### SrSnO3 (cubic perovskite): finding the pressure that gives a wanted minimum direct gap

The aim here is to find the pressure at which SrSnO3 (cubic perovskite) has a minimum direct gap of 4.150 eV, to within 0.050 eV. The runs were done with G0W0@PBE in ABINIT. The geometries used here come from an earlier relaxation with PBEsol, not with the method that produced the tabulated values. Bear in mind that we can only look at 0, 2.5, 5 and 10 GPa, since those are the settings for which runs can be done here.

A first calculation at 0 GPa yields 3.879 eV. The first run sat at one end of the available settings and its value came out too low. That leaves only the settings on one side, so the next run uses 5 GPa, which gives 4.392 eV. A straight line through the last two runs reaches the target at about 2.6 GPa. The nearest available setting is 2.5 GPa, which gives 4.144 eV. That meets the target within the tolerance, which ends the search after three runs.